At which number of layers does the ionisation energy of WTe2 (P6_3/mmc) come to 4.564 eV, within 0.004 eV? PBE calculations in SIESTA were used to find out. The geometries used were taken from prior relaxations with rev-vdW-DF2. The calculations could be set up at 1, 2, 3 and 4 layers and at no other settings.

The starting point was 4 layers. The result was 4.535 eV.

The search started from an end setting, where the value was found to be too low. This left settings on one side only. 2 layers followed and yielded 4.566 eV.

This was within the tolerance, and the search ended after two runs.